Calculations with PET-OMat-S in UPET are used to find at which shear strain between [100] and [001] the mean nearest-neighbour distance of Sc2GaInN4 (I-4m2) equals 2.1675 Å, within 0.0008 Å. Calculations are available only at 0, +1.5, +3 and +4.5 %.

The first run, at 0 %, gives 2.1850 Å.

At the first setting, which lies at the edge of the range, the value was too high. The search continues on the only side left, with +1.5 %, and the result is 2.1693 Å.

That moved toward the target without reaching it. The next run goes further, to +4.5 %, and gives 2.1645 Å.

A linear estimate from the two latest runs gives about +2.6 %. Running at +3 %, the closest available setting, yields 2.1673 Å.

This meets the target of 2.1675 Å within the tolerance, which ends the search.